## Adjusting pressure to set the band gap of Si3GeO8 (Pmmm)

The question was at which pressure the band gap of Si3GeO8 (Pmmm) reached 6.726 eV, within 0.040 eV. It was answered with HSE06@PBE calculations in GPAW. Before these calculations, all structures had been relaxed with PBEsol. Runs were available for 0, 5, 10 and 15 GPa, and only for these.

At 0 GPa, the starting point, the result was 5.979 eV.

Next came 5 GPa, which gave 6.241 eV. It was chosen because the first run, made at an extreme setting, had given a value that was too low, leaving settings on one side only.

The straight line through the last two points crossed the target at about 14.3 GPa. At 15 GPa, the nearest setting, the result was 6.726 eV.

This lay close enough to 6.726 eV, and the search was ended after three runs.